Among 15 films with (10-10) faces that contain tin, we seek a density of states near the Fermi level of 0.53 states/eV per atom, allowing a deviation of 0.02 states/eV per atom. Calculations with PBEsol in GPAW 26.7.0 proceed one candidate at a time. For each candidate, the mean nearest-neighbour distance is already known from previous calculations. The table collects these values.

| candidate | crystal structure | film | mean nearest-neighbour distance (Å) |
|---|---|---|---|
| TaCu2Sn(10-10) | – | 7 Å, Ta at the surface | 2.49 |
| CoSn(10-10) | P6/mmm | 10.5 Å | 2.54 |
| AgAu2Sn(10-10) | – | 8 Å, Ag at the surface | 2.71 |
| CdNiSn2(10-10) | – | 7 Å, Sn at the surface | 2.57 |
| CuAu3Sn4(10-10) | P-3m1 | 11.1 Å | 2.69 |
| GaCdNiSn(10-10) | – | 7 Å, Ga at the surface | 2.50 |
| CuSn(10-10) | – | 7 Å, Sn at the surface | 2.55 |
| Al4Ga5Sn(10-10) | – | 8 Å, Sn at the surface | 2.76 |
| AlCu2Sn(10-10) | – | 7 Å, Al at the surface | 2.48 |
| CuAuSn2(10-10) | P-3m1 | 14.7 Å | 2.64 |
| ZnNiSn2(10-10) | – | 7 Å, Sn at the surface | 2.52 |
| Pt2GeSn(10-10) | – | 7 Å, Ge at the surface | 2.58 |
| GaCuAuSn(10-10) | – | 7 Å, Ga at the surface | 2.56 |
| InPt2Sn(10-10) | – | 7 Å, In at the surface | 2.68 |
| InCuAuSn(10-10) | – | 7 Å, In at the surface | 2.63 |

The choice of the next candidate follows a trend seen in earlier results for films with (10-10) faces that contain tin: a larger mean nearest-neighbour distance mostly comes with a lower density of states near the Fermi level. We begin with CoSn(10-10), which gives 0.86 states/eV per atom. This result is too high, so we turn to a crystal with a larger mean nearest-neighbour distance: InPt2Sn(10-10), whose mean nearest-neighbour distance is 2.68 Å. It gives 0.40 states/eV per atom. From a linear estimate through the last two points, the target requires a mean nearest-neighbour distance near 2.64 Å. The nearest remaining candidate is CuAuSn2(10-10), at 2.64 Å, which gives 0.44 states/eV per atom. Drawing a straight line through the two latest results, we expect the target at a mean nearest-neighbour distance of roughly 2.55 Å. CuSn(10-10), with 2.55 Å, lies nearest among the rest. It yields 0.52 states/eV per atom. The result meets the target of 0.53 states/eV per atom, so this crystal is the one sought.